# Matching a target volume per atom within a set of crystals that contain arsenic

In this exercise, we search 15 crystals that contain arsenic for one with a volume per atom of 21.12 Å³, to within 0.60 Å³. Each candidate is calculated separately with PET-OMat-S+D3(BJ) in UPET 0.3.1.

Before starting, here is the mean atomic mass of every candidate:

| candidate | mean atomic mass (u) |
|---|---|
| Al3Ga3As5P (P3m1) | 58 |
| Al2InAsP2 (I-4m2) | 51 |
| AsF5 (I4/m) | 28 |
| Al2Ga5InAs8 (Cm) | 70 |
| AsI3 (R-3) | 114 |
| Ga3AsP2 (P3m1) | 58 |
| Ga4Sb2AsP (I-42m) | 79 |
| AlGa2Sb2As (Imm2) | 81 |
| Ga2BiAs (P-4m2) | 106 |
| Ga5InBi3As3 (P3m1) | 110 |
| AlB3As4 (Imm2) | 45 |
| AlB5AsN5 (Cm) | 19 |
| MgSiAs2 (I-42d) | 51 |
| As2S3 (C2/m) | 49 |
| As4Se3S3 (Cm) | 63 |

Among crystals that contain arsenic, earlier results show the volume per atom mostly rising with the mean atomic mass: a higher mean atomic mass usually means a larger volume per atom. This guides the search. Our first run is for AlB3As4, which gives 19.91 Å³. That is too low, so the next candidate should have a higher mean atomic mass: Al2InAsP2, with 51 u. It gives 22.71 Å³. Fitting a straight line through the last two results, the target lies near a mean atomic mass of 48 u. So we try As2S3, with a mean atomic mass of 49 u, and obtain 20.80 Å³. This lies within the tolerance of the target, so we have found our crystal.